Sought: the biaxial strain in the (0001) plane at which TiSiC2 (R3m) has a density of 3.543 g/cm³, within 0.006 g/cm³. Calculations with PBEsol in VASP 6.6.1. Only the settings -0.75, 0, +0.75 and +1.5 % are available for runs.

At 0 % the value is 3.580 g/cm³. +1.5 % comes next, because the value is too high and stretching a crystal usually lowers its density. It yields 3.504 g/cm³.

A straight line through the last two results points to about +0.73 %. The nearest setting, +0.75 %, gives 3.541 g/cm³. That matches 3.543 g/cm³ within tolerance, and the search stops here, after three runs.